Target volume per atom for MgZnSe2 (R3m): search over strain along [11-20] under uniaxial stress

At which strain along [11-20] under uniaxial stress does the volume per atom of MgZnSe2 (R3m) come to 24.244 Å³, within 0.006 Å³? Calculations with PBEsol in the unnamed plane-wave code are used to answer this. Calculations are available only at the following settings: 0, +0.5, +1 and +1.5 %.

The search starts at 0 %, with a result of 24.204 Å³. It is known that stretching a crystal usually gives it more volume. As the value was too low, the search moved to +0.5 %, and the result was 24.247 Å³. The result agrees with the target of 24.244 Å³ within the tolerance, so no further runs were made.